Out of 8 crystals that contain silicon, which one comes to an elastic constant C12 of 71 GPa, within 3 GPa? We check the candidates one after another with r2SCAN in the unnamed code. We can start from earlier results, which give the following values of volume per atom for the candidates.

| candidate | structure | volume per atom (Å³) |
|---|---|---|
| VWSi4 | P4/mmm | 12.99 |
| MoSi2 | I4/mmm | 13.36 |
| Si3Sn | P-4m2 | 23.43 |
| Si7Ge8Sn | F-43m | 22.16 |
| SiGe2 | fluorite | 19.28 |
| Si7GeC8 | P3m1 | 10.52 |
| Si7C | P-43m | 17.30 |
| SiSn | NiAs type | 22.50 |

Earlier results for crystals that contain silicon offer a useful guide: those with a larger volume per atom mostly have a lower elastic constant C12.

SiSn goes first, and its elastic constant C12 comes out at 42 GPa. Since the value falls short, we look for a smaller volume per atom and choose SiGe2, with 19.28 Å³. Its result is 65 GPa. A straight line through the last two results puts the target at a volume per atom of about 18.44 Å³. Of the crystals left, Si7C comes closest, at 17.30 Å³, and it gives 71 GPa. So this is the crystal we set out to find, and it took three runs to get there.